**Screening crystals with the half-Heusler structure that contain silicon by net spin moment per atom**

The task is to find which of 8 crystals with the half-Heusler structure that contain silicon has a net spin moment per atom of 1.367 μB, within 0.040 μB. We calculate the net spin moment per atom for one candidate at a time with r2SCAN in VASP. We start from the volume per atom of each candidate, which earlier calculations provide. The table shows the values.

| candidate | volume per atom (Å³) |
|---|---|
| CoNiSi | 12.7 |
| VPtSi | 16.2 |
| MnHgSi | 20.3 |
| HfCoSi | 15.8 |
| VWSi | 17.0 |
| MnAgSi | 18.0 |
| MnAuSi | 17.9 |
| VNiSi | 13.5 |

The choice is guided by what earlier results show for crystals with the half-Heusler structure that contain silicon: where the volume per atom is larger, the net spin moment per atom is mostly larger as well.

The search begins with MnHgSi. Its net spin moment per atom is 1.578 μB.

Too high. We pick MnAgSi, whose volume per atom is smaller at 18.0 Å³, and obtain 1.378 μB.

Its value is close enough to 1.367 μB, which makes it the crystal we wanted. The search took two runs.